**Locating a crystal with a given degree of spin polarisation near the Fermi level among crystals that contain bismuth**

In this exercise, the degree of spin polarisation near the Fermi level of 12 crystals that contain bismuth is calculated one candidate at a time, using r2SCAN in VASP, until one comes within 3.00 % of 24.68 %. The geometries come from an earlier relaxation with PBE.

The following table gives the known mean atomic mass for each candidate.

```
candidate              mean atomic mass (u)
SrCrPbBiSe6 (F-43m)                  102.96
FeRuBi2O6 (C2/m)                      67.09
MnFeBi2O6 (R3)                        62.47
FeBiAsS (P4/nmm)                      92.95
SmCuBiO4 (I4mm)                       69.55
Sc2RuBiO6 (R3)                        49.60
TiCuBi (P6_3/mmc)                    106.80
BaSrCrBiSe6 (F-43m)                   95.98
TiFe2BiO6 (R3)                        46.45
ErPtBi (half-Heusler)                190.44
Fe2RuBiO6 (R3)                        51.77
FeIrBi2O6 (P4mm)                      76.20
```

Among crystals that contain bismuth, a higher mean atomic mass has mostly gone with a lower degree of spin polarisation near the Fermi level in earlier results. This helps us decide which candidate to try.

1. First, FeRuBi2O6 is calculated, giving a degree of spin polarisation near the Fermi level of 84.38 %.
2. The result is above the target, so we move to a crystal with a higher mean atomic mass. We choose SrCrPbBiSe6 (102.96 u), which gives 22.25 %.

That matches the target of 24.68 % within the tolerance, and the search is complete after two runs.